Calculations with PET-OMAD-S in UPET 0.3.1 are used to determine the share of K replaced by Cs at which KH (rock salt) has a volume per atom of 21.97 Å³, within 0.40 Å³. Runs can be carried out at 0, 25, 50, 75 and 100 %, and at no other settings.

Starting at 100 %, the calculation returns 30.56 Å³. Because the opening run at the extreme end of the range already produced a value above the target, the search could move in one direction only. At 50 % the result was 26.86 Å³. Although the last step went the right way, it fell short, so the next run is made further on at 25 %. It yields 24.75 Å³. Further along in the same direction, at 0 %, the calculation gives 22.03 Å³, as the previous step was too short. With this value inside the tolerance, no further runs are needed.